# Choosing the share of Al replaced by In to tune the density of AlN (rock salt)

At which share of Al replaced by In does the density of AlN (rock salt) reach 5.38 g/cm³, within 0.20 g/cm³? Calculations with MACE-MPA-0 in MACE answer this. We can run at 0, 25, 50, 75 and 100 % and at no other setting.

Starting at 50 %, we obtain 6.43 g/cm³.
Since the value is too high and one run leaves the direction open, we test 75 % and get 7.40 g/cm³.
From a straight line through the last two runs, the estimate is 23 %. The run at 25 %, nearest to it, gives 5.30 g/cm³.
The target, 5.38 g/cm³, is met within tolerance, and the search ends.